To find which of 11 crystals of space group P-3m1 reaches an elastic constant C44 of 27.65 GPa within 6.00 GPa, the candidates are calculated one after another with SIESTA at the LDA level.

Previous calculations have established the mean nearest-neighbour distance for each candidate, and the table that follows gathers these results.

```
candidate  mean nearest-neighbour distance (Å)
Sc2AlN3                                  2.138
TaVN2                                    2.099
Sn3Te2Se                                 3.065
MgCd2F6                                  2.182
Mg2CdBi2                                 2.964
AlIn2As3                                 2.722
HfSnS4                                   2.546
Al3Co2                                   2.380
Cd3SeS2                                  2.699
Sc2GaN3                                  2.171
Sc2InN3                                  2.232
```

Among crystals of space group P-3m1, earlier results indicate that a larger mean nearest-neighbour distance mostly goes together with a lower elastic constant C44, which served as a guide in selecting the next candidate.

1. The first candidate is Cd3SeS2, whose elastic constant C44 comes out as 48.09 GPa.
2. The value lies above the target, which points to a candidate whose mean nearest-neighbour distance is larger. For AlIn2As3, with 2.722 Å, the result is 42.00 GPa.
3. Too high a result leads next to Mg2CdBi2, whose mean nearest-neighbour distance of 2.964 Å is larger, and the calculation gives 8.64 GPa.

In this case the search was unsuccessful. Its guiding rule and the data gathered indicate that the wanted crystal would have a mean nearest-neighbour distance between 2.722 Å and 2.964 Å. Because no untested candidate lies within that interval, the search stopped at this point, with AlIn2As3's value of 42.00 GPa as the nearest result.